The question is which of 10 crystals that contain tungsten reaches a minimum direct gap of 0.87 eV to within 0.03 eV. Candidates are calculated one after another with LDA in GPAW. Structural relaxation preceded these calculations and was done with rev-vdW-DF2. For each candidate the mean atomic mass is known in advance. The table gives these values.

```
candidate          mean atomic mass (u)
WMo3Te6Se2 (P3m1)                   116
W2SeS3 (Cm)                          90
W3MoSe6S2 (P3m1)                     99
WMo3Te4Se4 (Pm)                     108
W2Mo2Te7S (Cm)                      124
WMoTe2SeS (P3m1)                    108
W4Te7S (Cm)                         138
WS2 (P6_3/mmc)                       83
WMoSe4 (P-3m1)                       99
W4Te2Se3S3 (P3m1)                   110
```

Earlier work on crystals that contain tungsten shows that a higher mean atomic mass is mostly found together with a smaller minimum direct gap, and this is used to direct the search.

First to be calculated is W4Te7S, with 0.80 eV.

This is too low, so a crystal with a lower mean atomic mass is taken next: W2Mo2Te7S, with 124 u. It gives 0.76 eV.

The result for W2Mo2Te7S moved away from the target, contrary to the working rule, so the mean atomic mass is not all that counts. The search continues. Since the value lies below the target, W4Te2Se3S3 is chosen for its lower mean atomic mass of 110 u. Its result is 0.85 eV.

The crystal sought has thus been found, and the search is complete.